We searched among 9 crystals that contain boron for one with an elastic constant C13 of 139 GPa, within 4 GPa, calculating the elastic constant C13 with PET-MAD-S 1.6 in UPET 0.3.1 for one candidate at a time. Earlier calculations provide the volume per atom for each candidate, and these values are collected in the following table.

```
candidate     structure  volume per atom (Å³)
Sc3BN4           I4/mmm                10.500
Y3ScIn4B4N12       P3m1                12.473
WMoB4               R3m                 9.134
Al3B2As2N3          R3m                12.565
InBSbP              R3m                21.749
TaB2             P6/mmm                 9.123
MoB2           P6_3/mmc                 9.143
Al2GaBAs4          P3m1                20.587
ZrHfB2           P4/mmm                14.428
```

The choice of candidates was guided by earlier results for crystals that contain boron, in which a larger volume per atom mostly goes together with a lower elastic constant C13. We began with MoB2, for which the calculation yields 128 GPa. The value falls short of the target, and we therefore selected TaB2, whose volume per atom of 9.123 Å³ is smaller. Its calculation gives 159 GPa. As the value lies above the target, the search continued with WMoB4, which has a larger volume per atom of 9.134 Å³ and gives 140 GPa. With agreement within the tolerance, this crystal is the one sought, found after three runs.